Consider 10 crystals of space group Pnma. Using PET-MAD-S 1.6 in UPET 0.3.1, we calculate the mean nearest-neighbour distance candidate by candidate until one reaches 2.06 Å within 0.02 Å. Before any calculation, the mean atomic mass of all candidates is known. It is listed below.

| candidate | mean atomic mass (u) |
|---|---|
| SrF2 | 41.87 |
| CuPS | 42.19 |
| PbF2 | 81.73 |
| La2TiO5 | 50.71 |
| NiGe | 65.66 |
| ScGaO3 | 32.54 |
| LaScO3 | 46.37 |
| MgSiO3 | 20.08 |
| ZrNiGe | 74.18 |
| CoAs | 66.93 |

Earlier results give a useful hint here. For crystals of space group Pnma, a higher mean atomic mass mostly goes together with a larger mean nearest-neighbour distance, so we can use the mean atomic mass of each candidate to guide the choice.

The search opens with PbF2, whose mean nearest-neighbour distance is 2.42 Å.

This is too high, so we turn to a crystal with a lower mean atomic mass: La2TiO5, whose mean atomic mass is 50.71 u. It gives 2.07 Å.

This crystal is therefore the one we were looking for.